Task: find the share of Al replaced by Ga at which the volume per atom of AlAs (zinc blende) reaches 23.56 Å³, within 0.01 Å³. Calculations use MACE-MPA-0 in MACE. Results can be obtained only for 0, 25, 50, 75 and 100 %.

Start at 25 %. Result: 23.49 Å³. That is too low. One run does not show which way to go, so a second run is made at 50 %. It gives 23.56 Å³. That meets the target of 23.56 Å³ within the tolerance. No further runs are needed.